Finding the pressure that gives SiC (zinc blende) a chosen lattice parameter a

In this search, the setting that changes is the pressure, and the goal is a lattice parameter a of 4.3236 Å for SiC (zinc blende), within 0.0030 Å. All runs use Tersoff in LAMMPS 22 Jul 2025. Only the following settings can be computed: 0, 3, 6 and 9 GPa.

A first calculation at 3 GPa yields 4.3404 Å.
It is known that pressure usually shortens the lattice parameters. Because the result obtained so far is too high, the next run uses 6 GPa, and it yields 4.3226 Å.
This result is within the tolerance, which brings the search to an end.
An interpolation between the runs suggests that the value would be exactly 4.3236 Å at about 5.83 GPa.